## Search among crystals of space group R3m for a specified elastic constant C33

The aim of this search is to identify, among 12 crystals of space group R3m, one whose elastic constant C33 equals 133.3 GPa to within 10.0 GPa. Each candidate was calculated individually with the unnamed plane-wave code at the PBE level.

Each candidate's mean nearest-neighbour distance is already known from earlier calculations, and the values are tabulated as follows.

```
candidate     mean nearest-neighbour distance (Å)
YSc3AlN5                                     2.24
Zn3Be2Te3Se2                                 2.43
TiZnCS                                       2.04
BaCaNCl                                      2.69
Be3CdTe2S2                                   2.32
ZnCdTe2                                      2.73
Ga2In3N5                                     2.05
YSc3InN5                                     2.30
ZnCdSe2                                      2.53
ZnCd3Se3S                                    2.51
InBSbP                                       2.21
YSc3GaN5                                     2.26
```

Earlier results for crystals of space group R3m show that those with a larger mean nearest-neighbour distance mostly have a lower elastic constant C33, and this trend was used to guide the choice of candidates. Starting with ZnCdSe2, the calculated elastic constant C33 is 91.0 GPa. Since the result is too low, a candidate with a smaller mean nearest-neighbour distance was selected, namely Zn3Be2Te3Se2 (2.43 Å), which gives 111.5 GPa. The last two results, connected by a straight line, point to a mean nearest-neighbour distance of around 2.32 Å. Of those remaining, Be3CdTe2S2 lies nearest at 2.32 Å and yields 132.4 GPa. This crystal is therefore the one sought, and the search ends here.